This section identifies which of 9 crystals with the Heusler structure has a minimum optical phonon frequency of 97.1 cm⁻¹, within 2.0 cm⁻¹. The minimum optical phonon frequency is calculated for one candidate at a time with PBEsol in VASP 6.6.1. The volume per atom of every candidate is known from earlier calculations and is given in the following table.

| candidate | volume per atom (Å³) |
|---|---|
| Al2CuAg | 14.594 |
| LiTl2Bi | 27.376 |
| ScInPd2 | 17.064 |
| ScGaPd2 | 15.608 |
| ScAlPd2 | 15.676 |
| MnNi2P | 11.002 |
| LiHg2Bi | 23.692 |
| TaZn2Ru | 14.095 |
| NaAu2Sb | 19.753 |

Earlier calculations on crystals with the Heusler structure indicate that volume per atom and minimum optical phonon frequency mostly move in opposite directions: a larger volume per atom usually accompanies a lower minimum optical phonon frequency. The candidates are chosen accordingly.

The initial calculation, for ScAlPd2, yields 101.2 cm⁻¹.

Since the result is too high, ScInPd2 is chosen next for its larger volume per atom (17.064 Å³). Its calculation yields 97.0 cm⁻¹.

This crystal thus meets the target of 97.1 cm⁻¹ within the tolerance and ends the search after two runs.